The aim is the number of layers that brings the minimum direct gap of ZrSeS (P3m1) to 2.23 eV, within 0.01 eV. Calculations with HSE06@PBE in GPAW answer this. The calculations use structures previously relaxed with r2SCAN+D3(BJ). Runs exist for 1, 2, 3 and 5 layers and for no other setting.

The first run, at 3 layers, gives 2.29 eV. Too high, but with one run the direction is unknown. A second run at 2 layers gives 2.32 eV. Wrong direction, so we turn to 5 layers, on the other side, which gives 2.23 eV. The result matches the target of 2.23 eV within tolerance, and no further runs are needed.